The aim is to find the share of Ni replaced by Co at which GdNi5 (P6/mmm) has a maximum atomic spin moment of 6.788 μB, within 0.005 μB. The maximum atomic spin moment is calculated with PBEsol in the unnamed code. The available settings are restricted to 0, 20, 60, 80 and 100 %.

A first calculation at 20 % gives 6.832 μB. This is above the target. One run does not show which direction lowers the value, so a second run is made at 80 %. It gives 6.785 μB. With this result inside the tolerance of the target, the search is complete. Interpolated between the calculated points, exactly 6.788 μB lies at about 76.2 %.